**How the Fermi velocity of HfTaN2 (P-6m2) responds to strain along [0001] under uniaxial stress**

The aim is to find the strain along [0001] under uniaxial stress at which the Fermi velocity of HfTaN2 (P-6m2) reaches 4.974 ×10⁵ m/s, within 0.008 ×10⁵ m/s. Calculations with PBEsol in VASP answer this. Runs were possible only at the settings 0, +0.5, +1 and +1.5 %.

We begin at +1 %. The result is 5.028 ×10⁵ m/s. The value exceeds the target. A second run at 0 % is needed to find the direction. It yields 4.955 ×10⁵ m/s. Since the target falls between the values at 0 % and +1 %, we run at +0.5 %. This gives 4.995 ×10⁵ m/s. No setting meets the target of 4.974 ×10⁵ m/s. The neighbouring settings 0 % and +0.5 % give results on either side of it, but neither lies within the tolerance. The closer of the two is 0 %, with 4.955 ×10⁵ m/s. A straight line between the two results reaches the target at about +0.24 %.